**The band gap of InSe (single layer) as a function of biaxial strain in its plane**

The task is to find the biaxial strain in its plane at which InSe (single layer) has a band gap of 1.646 eV, to within 0.030 eV. The calculations use PBEsol in Quantum ESPRESSO 7.5. The calculations can be set up for the following settings and no others: -1.5, -0.75, 0, +0.75 and +1.5 %.

A first run at +1.5 % returns 1.386 eV. The first result, taken at an end of the range, was too low. This leaves only one direction open. Running with +0.75 % gives 1.518 eV. The last two runs define a line that meets the target near +0.02 %. Running at 0 %, the nearest setting, gives 1.650 eV. The result lies within the tolerance, and the target of 1.646 eV is met after three runs.